At which biaxial strain in its plane does BN (single layer) have an ionisation energy of 6.700 eV? A deviation of up to 0.006 eV is accepted. The search uses HSE06@PBE calculations run in GPAW 26.7.0. The calculations used structures relaxed earlier with PBEsol. The set of accessible settings is limited to -1, 0, +1 and +2 %.

The search starts at 0 %. The result is 6.622 eV. This is below the target. A second point is needed to see the trend. It is taken at +2 % and gives 6.697 eV. This value is within the tolerance around the target of 6.700 eV. The search is complete after two runs.